At which biaxial strain in the (0001) plane does Ca2N (R-3m) attain a mean nearest-neighbour distance of 2.3888 Å (tolerance 0.0020 Å)? This is addressed with PBEsol calculations performed in VASP. Calculations are available only at the following settings: -1.5, -0.75, 0, +0.75 and +1.5 %.

Starting at 0 %, the calculation returns 2.4047 Å.

The result so far is too high. Given that stretching a crystal usually moves its atoms apart, −1.5 % is chosen next and yields 2.3844 Å.

The target lies between the results at −1.5 % and 0 %. The intermediate setting −0.75 % gives 2.3945 Å.

The search terminates with no qualifying setting. Between the neighbouring settings −1.5 % and −0.75 % the result crosses the target of 2.3888 Å, but both values miss it by more than the tolerance. −1.5 % comes closest with 2.3844 Å, and linear interpolation locates the target at roughly −1.17 %.

The table below lists every run in the sequence in which it was carried out.

```
strain (%)  mean nearest-neighbour distance (Å)
0                                        2.4047
−1.5                                     2.3844
−0.75                                    2.3945
```